**Searching crystals that contain lithium for a target bulk modulus**

Among 9 crystals that contain lithium, the crystal with a bulk modulus of 26.90 GPa, within 3.00 GPa, was searched for by calculating candidates individually with PW91 in SIESTA. Earlier calculations provide the formation energy of each candidate. These are collected in the following table.

```
candidate     structure  formation energy (eV/atom)
Li2TiWO6             R3                      −2.564
Li4ZrTi3           I4mm                       0.107
NaLiNb2O6            R3                      −2.708
NaLiS      half-Heusler                      −1.224
LiBiTe2            R-3m                      −0.557
Li2MgPb        P6_3/mmc                      −0.239
LiNbO3              R3c                      −2.680
LiAg          CsCl type                      −0.242
Li4H3IO3         P2_1/m                      −1.665
```

For crystals that contain lithium, previous calculations indicate that those with a higher formation energy mostly have a lower bulk modulus, and the next candidate was chosen on this basis.

The initial candidate was LiNbO3, whose bulk modulus came out at 101.74 GPa.

To lower the value, a candidate with a higher formation energy was selected. Li2MgPb, with −0.239 eV/atom, gave 27.09 GPa.

This crystal thus satisfies the target of 26.90 GPa and concludes the search.